At which pressure the c-axis lattice thermal conductivity at 300 K of GaInP2 (P3m1) comes to 34.53 W/(m K), within 0.10 W/(m K), is settled here by calculations with PET-OMat-S+D3(BJ) in UPET 0.3.1. Only the settings 0, 0.5, 1 and 1.5 GPa were available for the runs.

A first run is made at 0 GPa and gives 35.11 W/(m K).

A value that is too high at an end of the range leaves just one direction to go. So the search moves to 1 GPa. This run gives 33.88 W/(m K).

Drawing a straight line through the last two results puts the target at about 0.47 GPa, so the next run is at 0.5 GPa, the nearest setting available. It gives 34.57 W/(m K).

The tolerance is satisfied at this point, which concludes the search.